Among 14 crystals of space group C222, a crystal is sought whose formation energy is -0.398 eV/atom ± 0.030 eV/atom. Candidates are calculated one by one with SevenNet-l3i5 in SevenNet 0.13.0. Earlier calculations give the following values of volume per atom for the candidates.

| candidate | volume per atom (Å³) |
|---|---|
| NiCuSn8 | 24.0 |
| AuSn8Sb | 28.2 |
| TiCr2Ge6 | 14.8 |
| TiCr2Si6 | 12.7 |
| HfTa2Ge6 | 16.9 |
| HfSi4Ge6Sn | 23.8 |
| In8AuSb | 27.5 |
| Zr2HfTiO8 | 13.9 |
| Ta2NbSi6 | 14.7 |
| Al4Ni2Mo3 | 14.3 |
| ZrHf3Si8 | 16.2 |
| W2MoSi6 | 13.6 |
| TiCr2Sn6 | 21.0 |
| Si5Pb3 | 22.5 |

Earlier results for crystals of space group C222 show that those with a larger volume per atom mostly have a higher formation energy. This guides the choice of the next candidate. Run 1: TiCr2Ge6, -0.127 eV/atom. The result exceeds the target. The next candidate has a smaller volume per atom: TiCr2Si6 (12.7 Å³), giving -0.419 eV/atom. The tolerance is met, and this crystal is the one looked for. The search took two runs.